Which share of Na replaced by Li gives NaBiS2 (R-3m) a density of 5.29 g/cm³, within 0.01 g/cm³? We answer this with optB88-vdW calculations in SIESTA 5.4.2. The answer has to come from a fixed set of settings, because runs are possible only at 0, 33.3, 66.7 and 100 %.

We begin at 66.7 %, which gives 5.18 g/cm³. We fall short of the target, but one point does not tell us which way to move. A second run at 33.3 % gives 5.08 g/cm³. The change goes the wrong way. On the other side, at 100 %, we find 5.29 g/cm³. This is within the tolerance, so the search stops here.

For reference, the table sets out all the runs so far, from first to last.

```
share replaced (%)  density (g/cm³)
66.7                           5.18
33.3                           5.08
100                            5.29
```